Which of the 12 crystals that contain lithium has a formation energy of −0.850 eV/atom, within 0.080 eV/atom? To answer this, candidates were calculated one after another with MACE-MPA-0 in MACE 0.3.16.

The mean nearest-neighbour distance of each candidate, as obtained in earlier calculations, appears in the table below.

```
candidate     structure  mean nearest-neighbour distance (Å)
BaLi2MgAs2O8        P-3                                1.874
KLi2AuO2           Imm2                                2.075
LiTaO3             C2/m                                2.006
Na2LiGaAs2         Cmce                                2.741
LiNbO3             Cmcm                                1.926
LiLaSn2O6         I-42m                                2.148
LiCuBi2O6           R32                                1.950
Li2BiSbO6            R3                                2.053
LiSbS2             P3m1                                2.502
Li3Si2           P4/mbm                                2.527
LiNbO3             C2/c                                1.951
LiAgBi2O6           R32                                2.108
```

The selection relied on a trend seen in earlier results for crystals that contain lithium, in which a larger mean nearest-neighbour distance usually accompanies a higher formation energy. For the first candidate, Li3Si2, the calculation gave −0.136 eV/atom. With the result above the target, the search moved to LiLaSn2O6, whose mean nearest-neighbour distance is smaller at 2.148 Å, and obtained −2.226 eV/atom. A straight line through the last two results places the target at a mean nearest-neighbour distance of about 2.398 Å. Of the remaining candidates, LiSbS2 (2.502 Å) comes closest, and it gave −0.582 eV/atom. The search was therefore concluded without a match. The results, taken together with the guiding rule, place the mean nearest-neighbour distance of the sought crystal between 2.148 Å and 2.502 Å, whereas no remaining candidate lies in that interval. Of the crystals examined, LiSbS2 came nearest, with −0.582 eV/atom.